We search among 9 crystals that contain germanium for one with a mean nearest-neighbour distance of 2.61 Å within 0.02 Å, computing one candidate at a time with PET-MAD-S 1.6 in UPET 0.3.1. Each candidate comes with a known mean atomic mass, as listed here:

```
candidate,mean atomic mass (u)
TiNbSiGe (Pmmm),60.37
V3GeTe5Se (Fmm2),94.24
Cu3AgGe4P4S4 (R3m),52.57
MoSiGe (Cmcm),65.55
Si5Ge3 (P-43m),44.79
Nb2WGe6 (C222),89.49
GeSnSb2Te5 (Cm),119.21
Cd4GeSn3As8 (C2),92.36
Si10GeC (Cm),30.46
```

For crystals that contain germanium, earlier results link a higher mean atomic mass with a larger mean nearest-neighbour distance in most cases. The next choice relies on this.

For V3GeTe5Se, the first candidate, we obtain a mean nearest-neighbour distance of 2.71 Å. Since the result is too high, we go to a lower mean atomic mass: Nb2WGe6, at 89.49 u, gives 2.65 Å. To lower the result, we pick TiNbSiGe, whose mean atomic mass is lower at 60.37 u. The calculation gives 2.62 Å. This crystal matches the target of 2.61 Å, and the search stops after three runs.